Using PBEsol in VASP, I searched for the biaxial strain in the (001) plane at which Ba2HfTiO6 (P4mm) has an in-plane stress of 4.708 GPa, within 1.000 GPa. Settings other than -3, -1.5, +1.5 and +3 % could not be run, so only those values are covered.

I began at −3 % and got −11.806 GPa. Given that more stretching needs more tensile stress and that the result is too low, +1.5 % is next. That run returned 4.938 GPa. That matches 4.708 GPa within tolerance, so the search is done.